Among 10 crystals of space group C2 that contain germanium, one is sought whose minimum optical phonon frequency lies within 4.0 cm⁻¹ of 142.7 cm⁻¹. Candidates are calculated one after the other, using PET-OMAD-S in UPET 0.3.1. For each candidate, the volume per atom is known from earlier calculations. The values follow.

| candidate | volume per atom (Å³) |
|---|---|
| Ta3SiGe5 | 15.56 |
| TiMoSi2Ge2 | 14.30 |
| TiVSi3Ge | 13.55 |
| Si5Ge6Pb | 22.58 |
| TaSi5Ge6 | 22.02 |
| ZrTiSi2Ge2 | 15.87 |
| Ta2SiGe3 | 15.44 |
| SiGe4Sn | 21.37 |
| TiNbSi2Ge2 | 14.89 |
| TiNbSi3Ge | 14.50 |

Within crystals of space group C2 that contain germanium, the minimum optical phonon frequency is mostly lower where the volume per atom is larger. Earlier results show this trend. It guides which candidate comes next.

The first run is for TiVSi3Ge. Its minimum optical phonon frequency is 160.7 cm⁻¹.

Too high. TiNbSi2Ge2 is chosen next for its larger volume per atom of 14.89 Å³. The result is 140.1 cm⁻¹.

The search ends with this crystal, after two runs. Its result is within the tolerance.